## Search over biaxial strain in the (001) plane for a target mean nearest-neighbour distance of SrSnO3 (Imma)

The task is to find the biaxial strain in the (001) plane at which the mean nearest-neighbour distance of SrSnO3 (Imma) reaches 2.1579 Å, within 0.0010 Å. This is determined by calculations with PBE in GPAW 26.7.0. Settings other than -1.5, -0.75, 0, +0.75 and +1.5 % cannot be run.

A first calculation at −1.5 % yields 2.1549 Å. Stretching a crystal usually moves its atoms apart, and the value so far is too low. The next run accordingly uses −0.75 % and yields 2.1614 Å. Of the available settings, −1.5 % and −0.75 % are neighbours whose results lie on either side of the target of 2.1579 Å, both outside the tolerance. −1.5 % gives the closest value, 2.1549 Å. The target would be reached at about −1.15 % on a straight line between the two results.